# The mean nearest-neighbour distance of BaTiO3 (cubic perovskite) as the biaxial strain in the (001) plane is varied

At which biaxial strain in the (001) plane does the mean nearest-neighbour distance of BaTiO3 (cubic perovskite) come to 2.1956 Å, within 0.0010 Å? We answered this with revPBE calculations in SIESTA. Only -1.6, -0.8, 0, +0.8 and +1.6 % are available as settings for the runs.

The first run, at 0 %, gives 2.1912 Å. The current result is too low. Because stretching a crystal usually moves its atoms apart, the search moved to +1.6 %, which gave 2.1960 Å. This is within the tolerance, and the search ends. The exact value of 2.1956 Å corresponds to about +1.467 %, interpolated between the runs.